## LiZnP (half-Heusler): setting mean nearest-neighbour distance by strain along [111] under uniaxial stress

Search over strain along [111] under uniaxial stress for LiZnP (half-Heusler). Target mean nearest-neighbour distance: 2.433 Å ± 0.002 Å. Method PBEsol, program CP2K 2026.2. Runs are possible only at -2.25, -1.5, -0.75 and 0 %.

The first calculation, at 0 %, returns 2.464 Å. As stretching a crystal usually moves its atoms apart, a value that is too high calls for a step toward -1.5 %. That run gives 2.434 Å. This is within tolerance of the target, so the search ends.